The target is a minimum direct gap of 2.39 eV for GeSnO4 (Cmmm), within 0.01 eV. We calculate with HSE06@PBE in GPAW to locate the strain along [010] under uniaxial stress that gives it. The structures come from a prior relaxation with PBE. Runs are available at -1.5, -0.75, 0, +0.75 and +1.5 % and at no other setting.

Our first run uses 0 % and returns 2.34 eV. This is too low, and one run does not show which way to go, so we try -0.75 % next. It gives 2.38 eV. The value is close enough to the target, so the search concludes after two runs.